We search 10 crystals that contain oxygen for a density of 7.7 g/cm³, within 0.2 g/cm³, calculating one candidate after another with r2SCAN+D3(BJ) in VASP 6.6.1. For all candidates the mean atomic mass is known in advance:

| candidate | structure | mean atomic mass (u) |
|---|---|---|
| Bi4Te4SO | P2/m | 139 |
| Li2O3 | Pn-3m | 12 |
| CaH2O2 | P-3m1 | 15 |
| CaO | rock salt | 28 |
| ZnGa2SiO6 | P-6m2 | 33 |
| KO3 | I4/mcm | 22 |
| NaZr2HO5 | Cm | 32 |
| AsPO4 | Pnma | 28 |
| MoO2 | Fd-3m | 43 |
| H2SeO4 | P2_12_12_1 | 21 |

In earlier results for crystals that contain oxygen, the density was mostly higher where the mean atomic mass was higher. This tells us which candidate to try next.

1. The first calculation, for ZnGa2SiO6, gives a density of 5.3 g/cm³.
2. Too low. We move to a higher mean atomic mass and take MoO2, with 43 u, which gives 6.3 g/cm³.
3. Since that is too low, we choose Bi4Te4SO, with a higher mean atomic mass of 139 u, and obtain 7.8 g/cm³.

This is the crystal we were after, found after three runs.